This page records a search for the share of As replaced by P that brings the maximum zone-centre vibration frequency of CaAgAs (P-62m) to 238.46 cm⁻¹ (tolerance 1.00 cm⁻¹), using PET-MAD-S 1.6 as implemented in UPET. The available settings are limited to 0, 33.3, 66.7 and 100 %.

The value obtained at 100 %, the starting point, is 259.50 cm⁻¹. The value from the first run, taken at an end of the range, was too high. Since the search cannot go further in that direction, it proceeds to 66.7 %, where the value is 250.52 cm⁻¹.

Fitting a straight line to the two most recent points suggests about 22 %. The closest setting that can be used is 33.3 %, where the result is 241.70 cm⁻¹. Continuing beyond the last setting to 0 % gives 238.41 cm⁻¹, as the previous step had not gone far enough. The result is within the tolerance, so no further runs are needed. The search required four runs in total.